The question here concerns YNi5 (P6/mmm): for what share of Ni replaced by Pt is its density of states near the Fermi level equal to 0.67 states/eV per atom, within 0.02 states/eV per atom? I address it with LDA, as implemented in VASP 6.6.1. Calculations are available only at the following settings: 0, 60, 80 and 100 %.

At 60 %, the starting point, the result is 0.91 states/eV per atom. The value is above the target, and a single run does not show which way to go. A second calculation at 100 % gives 0.66 states/eV per atom. The result falls within the tolerance, and two runs were enough to reach it.